## Tuning the volume per atom of Cd3HgTe4 (P-43m) by biaxial strain in the (001) plane

At which biaxial strain in the (001) plane does Cd3HgTe4 (P-43m) have a volume per atom of 34.52 Å³, within 0.05 Å³? This is determined with Stillinger-Weber calculations in LAMMPS. Runs are possible only at -1, 0, +1 and +2 %.

At 0 %, the result is 33.91 Å³. The value is too low. Since stretching a crystal usually gives it more volume, the next run uses +2 %, which gives 34.52 Å³. The result lies within the tolerance, and no further runs are needed.